Among 13 films that contain palladium, the crystal with a surface energy of 1.63 J/m², within 0.04 J/m², was searched for by calculating candidates individually with EAM in LAMMPS. The mean nearest-neighbour distance of each candidate, as obtained in earlier calculations, appears in the table below.

| candidate | crystal structure | film | mean nearest-neighbour distance (Å) |
|---|---|---|---|
| AgPd3(100) | I4/mmm | 7.8 Å | 2.7268 |
| Ag2Pd(100) | C2/m | 9.2 Å | 2.7528 |
| NiPdPt2(110) | Pmmm | 6.7 Å | 2.6050 |
| AuPd(10-10) | R-3m | 4.1 Å | 2.6926 |
| CoNi2Pd2(110) | I4mm | 5.6 Å | 2.5273 |
| Au3Pd(100) | C2/m | 4.7 Å | 2.7205 |
| NiPd(110) | P4/mmm | 5.6 Å | 2.5827 |
| AgAu3Pd2(010) | C2/m | 12.8 Å | 2.7462 |
| FePd(11-20) | R-3m | 9.5 Å | 2.5866 |
| Fe3CoNiPd(010) | Amm2 | 5.6 Å | 2.5085 |
| TaPd3(100) | I4/mmm | 5.9 Å | 2.6842 |
| FeNi2Pd(100) | I4/mmm | 5.4 Å | 2.5357 |
| PdPt4(100) | C2/m | 12.0 Å | 2.6698 |

For films that contain palladium, previous calculations indicate that those with a larger mean nearest-neighbour distance mostly have a lower surface energy, and the next candidate was chosen on this basis.

For the first candidate, FeNi2Pd(100), the calculation gave 1.70 J/m². The result lies above the target. The next candidate, NiPd(110), has a larger mean nearest-neighbour distance (2.5827 Å) and gave 1.64 J/m². This crystal thus satisfies the target of 1.63 J/m² and concludes the search.